Search among bromine-doped crystals for a target substitution energy

Objective: identify which of 9 bromine-doped crystals has a substitution energy of 1.189 eV, within 0.060 eV. The substitution energy is calculated for one candidate at a time with PBE+D3(BJ) in VASP. The candidates and their distance to the site's neighbours, as obtained in earlier calculations:

| candidate | crystal structure | defect | mean distance to neighbours (Å) |
|---|---|---|---|
| In4TeSe2S | P3m1 | Br-doped, cell of 32 atoms | 2.8480 |
| WMoSeS3 | Pm | Br-doped, cell of 24 atoms | 2.6295 |
| W2Mo2SeS7 | P3m1 | Br-doped, cell of 48 atoms | 2.6222 |
| Hf4TeSe6S | Pm | Br-doped, cell of 24 atoms | 2.7844 |
| Mo4TeSeS6 | Pm | Br-doped, cell of 24 atoms | 2.6438 |
| Nb2W2Se7S | Pm | Br-doped, cell of 24 atoms | 2.6599 |
| W2TeS3 | P3m1 | Br-doped, cell of 24 atoms | 2.6512 |
| WMo3Se2S6 | P3m1 | Br-doped, cell of 36 atoms | 2.6188 |
| SbSI | Pnma | Br-doped, cell of 24 atoms | 2.9492 |

Selection rule, valid for bromine-doped crystals: a larger distance to the site's neighbours mostly indicates a lower substitution energy, according to earlier results.

For Br-doped SbSI, the first crystal calculated, the substitution energy comes out as −0.212 eV.

The value is too low. Br-doped Hf4TeSe6S, with its smaller distance to the site's neighbours of 2.7844 Å, is calculated next and yields −0.159 eV.

Since the value falls short of the target, the search moves to a smaller distance to the site's neighbours. Br-doped WMo3Se2S6, at 2.6188 Å, gives 1.214 eV.

This crystal meets the criterion, which concludes the search.